Finding the pressure that gives HfB2 (P6/mmm) a chosen density

At which pressure does the density of HfB2 (P6/mmm) reach 11.75 g/cm³, within 0.03 g/cm³? We answer this with PET-MAD-S 1.6 calculations in UPET. We can run the calculation only at 0, 2.5, 5, 7.5 and 10 GPa.

We start the search at 0 GPa, which gives 11.33 g/cm³. The value so far is too low. Since pressure raises the density, the next run moves to 2.5 GPa, which gives 11.48 g/cm³. The last two runs, joined by a straight line, point to roughly 7.0 GPa. We choose 7.5 GPa, the nearest available setting, and find 11.74 g/cm³. This lies within the tolerance, and the search ends after three runs.